# CoNiCu (Cm): matching a target mean nearest-neighbour distance through the strain along [010] under uniaxial stress

For CoNiCu (Cm), we looked for the strain along [010] under uniaxial stress at which the mean nearest-neighbour distance was 2.4326 Å, give or take 0.0030 Å. We ran EAM in LAMMPS at one setting after another. We could only run calculations at -3, -2, -1 and 0 %, so we limited the search to these settings.

The first run, at 0 %, gave 2.4890 Å. We were too high at this stage. Since stretching a crystal usually moves its atoms apart, we moved to -2 %, on the side that should correct this. That run gave 2.4571 Å.

Using a linear estimate from the last two runs, we expected the target at about -3.5 %. The run at -3 %, the nearest available setting, gave 2.4320 Å. This was within the tolerance, so the search stopped here.

The table below lists all the runs described above, in the order in which they were made.

| strain (%) | mean nearest-neighbour distance (Å) |
|---|---|
| 0 | 2.4890 |
| -2 | 2.4571 |
| -3 | 2.4320 |